### Which of the crystals that contain germanium has the wanted formation energy

Which of 14 crystals that contain germanium has a formation energy of -1.6177 eV/atom, within 0.1000 eV/atom? The formation energy is calculated for one candidate at a time with MACE-MPA-0 in MACE 0.3.16.

The table below lists the volume per atom of each candidate, as known from earlier calculations.

```
candidate   structure  volume per atom (Å³)
ZrTa5Ge3C3       P3m1                17.438
TaSiGe           Fdd2                15.308
Co4SiGe3           R3                11.960
Zr2Ge2SO         P4mm                16.182
HfSiGeSnO8      I-4m2                11.421
PdIr3SiGe3         Pm                15.703
NdGaGe          P-6m2                22.230
MnAlGe         P4/nmm                14.703
Zr2GeO6          Immm                10.758
Si4Ge3Sn2C         Cm                21.281
Li4ZnGeO4        C2/m                10.793
MgGeAs2         I-42d                25.640
Cu2GeO4         I-42m                12.513
SiGePb2O8        Pmmm                11.984
```

Earlier results for crystals that contain germanium show that those with a larger volume per atom mostly have a higher formation energy. This trend guides the choice of the next candidate.

1. The search starts with MnAlGe. The result is -0.2372 eV/atom.
2. This is too high, so a crystal with a smaller volume per atom comes next. It is Zr2GeO6, with a volume per atom of 10.758 Å³, and it gives -2.6946 eV/atom.
3. The straight line through the previous two results points to a volume per atom of about 12.487 Å³. The nearest candidate left is Cu2GeO4, whose volume per atom is 12.513 Å³. The result is -1.0758 eV/atom.
4. A straight line through the last two results puts the target at a volume per atom of about 11.926 Å³. Among the remaining candidates, Co4SiGe3 comes nearest with 11.960 Å³, and it gives -0.2938 eV/atom.
5. The result for Co4SiGe3 moved away from the target, against the rule of thumb. The volume per atom is evidently not all that counts. The search continues. The next candidate, Li4ZnGeO4, has a smaller volume per atom of 10.793 Å³, since the last result was too high. It gives -1.5503 eV/atom.

This meets the target of -1.6177 eV/atom within the tolerance. The crystal sought has been found after five runs.